Which of 9 crystals that contain zinc has an effective electron mass of 0.29 mₑ, within 0.02 mₑ? To answer this, the effective electron mass was calculated one candidate at a time using PBEsol in SIESTA.

For each of the candidates, the minimum direct gap had already been calculated previously, and the values are listed below.

```
candidate         minimum direct gap (eV)
Hf2ZnO5 (Cmcm)                       4.19
Mg2Zn2CdO5 (R3m)                     0.65
ZnCd3Se2S2 (R3m)                     0.71
Ca2ZnN2 (I4/mmm)                     0.90
ScZnAlO4 (R3m)                       2.53
Zn5Te4S (R3m)                        0.57
MgZn2SeS2 (P3m1)                     1.92
ZnCdC2O6 (R-3)                       4.22
MgZnTe2 (P3m1)                       1.72
```

The choice of candidates was guided by earlier results for crystals that contain zinc, which show that those with a larger minimum direct gap mostly have a larger effective electron mass as well.

1. The first calculation was done for ZnCdC2O6, and the result is 0.70 mₑ.
2. The result is too high, which points to a smaller minimum direct gap. The next candidate is therefore ScZnAlO4, with a minimum direct gap of 2.53 eV, and it gives 0.30 mₑ.

That is within the tolerance, which identifies this crystal as the one being searched for.